Search for a target band gap among crystals that contain caesium

From a set of 12 crystals that contain caesium, a crystal with a band gap of 4.8 eV, within 0.2 eV, is to be found. For this, HSE06 calculations in VASP are carried out on one candidate after another. The underlying structures are those obtained from an earlier relaxation with PBE. Values of mean atomic mass, already available for each candidate, are as follows.

```
candidate   structure  mean atomic mass (u)
Cs2GaAgF6       Fm-3m                    56
Cs3ScI6         Fm-3m                   121
Cs2AgBiCl6      Fm-3m                    80
CsBi           P2_1/c                   171
Cs2IF          P4/mbm                   103
CsLaZnTe3        Cmcm                   120
Cs2NaGaF6       Fm-3m                    47
CsLiTe2      P6_3/mmc                    99
Cs2ScAgCl6      Fm-3m                    63
Cs2AgAsCl6      Fm-3m                    66
Cs2AgSbCl6      Fm-3m                    71
Cs2CuAsI6       Fm-3m                   117
```

Earlier results show a trend for crystals that contain caesium: those with a higher mean atomic mass mostly have a smaller band gap. Candidates are chosen with this in mind.

1. The first candidate is Cs2AgBiCl6, with a calculated band gap of 2.9 eV.
2. This is below the target, so a crystal with a lower mean atomic mass is taken next. The choice is Cs2GaAgF6, whose mean atomic mass is 56 u, and it gives 4.7 eV.

This crystal is therefore the one sought, and the search ends here.